We sought, among 12 crystals of space group P4/mmm that contain oxygen, one with a maximum zone-centre phonon frequency without LO shift of 729.93 cm⁻¹, within 20.00 cm⁻¹. The maximum zone-centre phonon frequency without LO shift was calculated for one candidate at a time, using SevenNet-0 in SevenNet. Earlier calculations provide the bulk modulus for every candidate, as given below.

```
candidate  bulk modulus (GPa)
K2TaNbO6               175.94
Sr2TiPbO6              130.24
Sr2HfTaO6              162.46
NaCaO2                  71.72
MgZrAl2O6              205.84
Sr2TaSnO6              132.13
LaAl2BiO6              197.57
Sr2NbAlO6              165.08
TiCrPb2O6              152.18
SrSnSO2                104.73
Ba2GaAuO4               81.50
WMoO6                  215.49
```

For crystals of space group P4/mmm that contain oxygen, earlier results indicate that the maximum zone-centre phonon frequency without LO shift is mostly higher where the bulk modulus is higher. This served as a guide in the search.

We began with K2TaNbO6, whose maximum zone-centre phonon frequency without LO shift comes out as 828.51 cm⁻¹. Next, TiCrPb2O6 was chosen for its lower bulk modulus of 152.18 GPa, since the previous value was too high. It yields 448.97 cm⁻¹. From the last two results, a straight line meets the target at a bulk modulus of roughly 169.77 GPa. Among those left, Sr2NbAlO6 is nearest with 165.08 GPa, and its result is 725.83 cm⁻¹. No other candidates were needed, because this crystal meets the target of 729.93 cm⁻¹ within the tolerance.